Finding a crystal with a target mean nearest-neighbour distance among crystals of space group R3m

We want to find which of 10 crystals of space group R3m has a mean nearest-neighbour distance of 1.90 Å, within 0.03 Å. We calculate the mean nearest-neighbour distance for one candidate at a time with PET-MAD-S 1.6 in UPET 0.3.1. The following table gives the mean atomic mass for each candidate, which is known before the search.

| candidate | mean atomic mass (u) |
|---|---|
| Si4PbC5 | 38 |
| AlBAs2 | 47 |
| YScAl2N4 | 30 |
| AlIn4Sb2P3 | 82 |
| Sr2HgPt | 143 |
| Mo3N2 | 63 |
| CsKICl | 84 |
| Ge3Sn | 84 |
| Cd5Hg3SeS7 | 92 |
| Ga5Sb3P2 | 78 |

Earlier results show a trend for crystals of space group R3m. When their mean atomic mass is higher, their mean nearest-neighbour distance is mostly larger as well, so I let this guide the choice.

1. Our first calculation treats Ga5Sb3P2 and gives a mean nearest-neighbour distance of 2.48 Å.
2. Since the last value is too high, the next candidate is Si4PbC5, with a lower mean atomic mass of 38 u. We obtain 1.91 Å.

The search stops here, after two runs, because this crystal meets the target closely enough.